### Required share of Te replaced by S for a given bulk modulus of CdTe (zinc blende)

For CdTe (zinc blende) I looked for the share of Te replaced by S that gives a bulk modulus of 47.7 GPa, accepting a deviation of up to 0.9 GPa. The calculations were done with PBE in VASP 6.6.1. Runs are available only at 0, 25, 50, 75 and 100 %.

The first run, at 0 %, gives 35.4 GPa.

I began at one end of the available settings. The value was too low, so the only settings left to try were on one side, and I continued with 25 %. It gave 38.9 GPa.

Since the change went the right way but fell short, the next setting is 75 %, further along. Result: 48.1 GPa.

This value is acceptable, and I stopped the search.

For exactly 47.7 GPa, interpolation between the runs gives roughly 72.8 %.